## A crystal with a target Young's modulus among crystals that contain fluorine

I wanted to find, among 10 crystals that contain fluorine, one with a Young's modulus of 65.45 GPa give or take 3.00 GPa. Each candidate was calculated in turn with SevenNet-0 in SevenNet. From earlier calculations I already had the volume per atom of each candidate:

```
candidate       structure  volume per atom (Å³)
RbF             CsCl type                 20.71
MgCoF4               Cmmm                 11.76
CaF2             fluorite                 14.01
MgZnGa4N4F4         F-43m                 12.45
Mg4Zn2CoNiF16         P-1                 11.66
Ba3Mg2CdB3O9F3         R3                 14.52
Li4FeF7             F-43m                 12.57
NaBiF4               R-3m                 15.59
InSbOF5              C2/m                 15.81
NiAgF4               Cmmm                 13.56
```

In earlier results for crystals that contain fluorine, the ones with a larger volume per atom mostly had a lower Young's modulus, which is what I used here.

For NaBiF4, my first candidate, the Young's modulus is 58.39 GPa. That is too low. The next candidate has a smaller volume per atom. It is CaF2, at 14.01 Å³, and it gives 90.09 GPa. Since the value is too high, the next choice is Ba3Mg2CdB3O9F3, whose volume per atom is larger at 14.52 Å³. The result is 67.37 GPa. That matches 65.45 GPa, so this is the crystal I was after, found in three runs.